**Biaxial strain in the (001) plane needed for a given band gap in WO3 (ReO3 type)**

WO3 (ReO3 type): the biaxial strain in the (001) plane that gives a band gap of 1.608 eV within 0.005 eV is sought. Each run uses HSE06 in VASP. The crystal structures used here had been relaxed with PBE. Runs are possible only at -2, -1, 0, +1 and +2 %.

The first calculation, at 0 %, returns 1.588 eV. Result too low, direction unknown. At +2 %: 1.429 eV. Wrong direction. Switching to -1 % gives 1.607 eV. At -1 % the result, 1.607 eV, meets the target of 1.608 eV.